The strain along [0001] under uniaxial stress is sought at which TiSiC2 (R3m) has a mean nearest-neighbour distance of 1.9438 Å within 0.0010 Å. Each run is a PBE calculation in VASP. Settings other than -1.6, -0.8, 0, +0.8 and +1.6 % are not available.

A first run at 0 % yields 1.9392 Å.

The current value is too low. It is known that stretching a crystal usually moves its atoms apart, so the search moves to +0.8 % and obtains 1.9443 Å.

The result is within the tolerance, so the search stops here, after two runs.

Interpolation between the runs puts exactly 1.9438 Å at about +0.722 %.